**Which of the crystals of space group Pmm2 that contain nickel reaches a target transverse speed of sound**

Calculations with MEAM, run in LAMMPS, are made one candidate at a time to find which of 11 crystals of space group Pmm2 that contain nickel reaches a transverse speed of sound of 3.09 km/s, within 0.01 km/s.

Each candidate is listed here with its mean atomic mass, which needs no new calculation.

```
candidate,mean atomic mass (u)
Co7Ni,58.90
MnFeNi6,57.87
FeCoNi2,58.04
MnFeCo2Ni4,57.93
MnCo2Ni,57.87
MnFe2CoNi8,57.93
FeCoNi6,58.37
Mn2FeCo3Ni6,57.89
MnFeCoNi5,57.90
MnCoNi6,58.25
FeCo2Ni,58.10
```

Within crystals of space group Pmm2 that contain nickel, those with a higher mean atomic mass have mostly shown a higher transverse speed of sound in earlier results, and this guides the search.

First in line is MnFeCo2Ni4, with a calculated value of 3.07 km/s.

Since the value is too low, we turn to FeCoNi2, with a higher mean atomic mass of 58.04 u. The result is 3.05 km/s.

For FeCoNi2, the result moved away from the target. This shows that the mean atomic mass is not the whole story. The search goes on from here. Since the value is too low, we turn to MnCoNi6, with a higher mean atomic mass of 58.25 u. The result is 3.09 km/s.

This is the crystal that was sought, and no further candidates need to be checked.